## Screening crystals that contain gallium by Young's modulus

We search 9 crystals that contain gallium for a Young's modulus of 183.09 GPa within 6.00 GPa, calculating each candidate separately with PBEsol in VASP.

Earlier calculations supply these values of the volume per atom for the candidates:

```
candidate      structure  volume per atom (Å³)
Ga2TeSe2          I4_1md                 28.17
GaSbP6               R3m                 18.72
Al3Ga3SbAs3P2         Cm                 22.83
Al2GaBAs4          P-42m                 20.31
NbGaPb2O6           Amm2                 12.70
Ga3BN4             P-43m                  9.76
Ga3B3As5N           P31m                 15.90
TaNbGa2O8             P2                 10.62
GaAlSb2            P-4m2                 28.95
```

The search draws on a trend from earlier results: crystals that contain gallium with a larger volume per atom mostly have a lower Young's modulus.

GaAlSb2 comes first and gives a Young's modulus of 75.69 GPa. The result falls short of the target. We pick Al3Ga3SbAs3P2, with a smaller volume per atom of 22.83 Å³, and obtain 104.39 GPa. To raise the value, the next candidate is Ga3B3As5N, with a smaller volume per atom of 15.90 Å³. It gives 185.28 GPa. This meets the target: Ga3B3As5N gives 185.28 GPa.